Task: search 10 hafnium-doped crystals for a substitution energy of -0.14 eV within 0.02 eV, running MACE-MPA-0 in MACE for one candidate at a time. Below, distance to the site's neighbours for each candidate, taken from earlier calculations.

| candidate | crystal structure | defect | mean distance to neighbours (Å) |
|---|---|---|---|
| ScTaO4 | P2/c | Hf-doped, cell of 24 atoms | 2.10 |
| Zr3TiN4 | Pm-3m | Hf-doped, cell of 32 atoms | 2.27 |
| Al3In2AsP4 | Imm2 | Hf-doped, cell of 30 atoms | 2.53 |
| AcN | wurtzite | Hf-doped, cell of 36 atoms | 2.12 |
| Sc5Ge3 | P6_3/mcm | Hf-doped, cell of 32 atoms | 2.87 |
| ZrSiC2 | R3m | Hf-doped, cell of 28 atoms | 2.13 |
| TiAg | P4/nmm | Hf-doped, cell of 32 atoms | 2.94 |
| Ti4NbRu5 | P4/m | Hf-doped, cell of 30 atoms | 2.72 |
| YOs2 | P6_3/mmc | Hf-doped, cell of 36 atoms | 3.13 |
| TaNbC | P3m1 | Hf-doped, cell of 27 atoms | 2.24 |

Guide: in earlier results for hafnium-doped crystals, the substitution energy is mostly higher where the distance to the site's neighbours is larger.

The search begins with Hf-doped Sc5Ge3, giving 0.32 eV. To bring the value down, we choose a smaller distance to the site's neighbours. Hf-doped Al3In2AsP4 has 2.53 Å and gives -0.16 eV. This is the one looked for. It agrees with -0.14 eV within the tolerance.